Target: a volume per atom of 18.55 Å³ for HfPtSi (half-Heusler), within 0.03 Å³. Setting to vary: biaxial strain in the (001) plane. Each value is calculated with vdW-DF-C09 in SIESTA 5.4.2. The available settings are -1.2, 0, +1.2 and +2.4 %. No other values can be run.

We start at -1.2 %. The result is 18.35 Å³. We try +1.2 % next, because the value is too low and stretching a crystal usually gives it more volume. The run gives 18.72 Å³. Draw a straight line through the last two points. It hits the target near +0.1 %. The next run is at 0 % and gives 18.54 Å³. This meets the target of 18.55 Å³. The search took three runs.